**Screening crystals of space group P3m1 by minimum optical phonon frequency**

Among 10 crystals of space group P3m1, one with a minimum optical phonon frequency of 32.32 cm⁻¹ is sought, within 2.00 cm⁻¹. The candidates are calculated one by one with r2SCAN in the unnamed code.

The table below lists the volume per atom of each candidate. These values come from earlier calculations.

```
candidate	volume per atom (Å³)
Zn2BeSe2S	19.94
Mg2ZnCdSe4	26.04
GeSnPb4	37.53
Al3AsP2	21.30
AlGa2Sb3	29.04
ZnBeTeSe	22.67
AlGaInP3	22.12
Mg2ZnCdS4	22.57
NiIrRu2	13.06
Mg2ZnCdO4	12.86
```

Earlier results for crystals of space group P3m1 show a trend. Those with a larger volume per atom mostly have a lower minimum optical phonon frequency. This trend guides the choice of candidates.

Candidate one is Mg2ZnCdS4. Its calculated minimum optical phonon frequency is 40.82 cm⁻¹.

The result is above the target. The next candidate should have a larger volume per atom. That is Mg2ZnCdSe4, at 26.04 Å³, which gives 32.00 cm⁻¹.

This crystal meets the target. No further candidates were checked.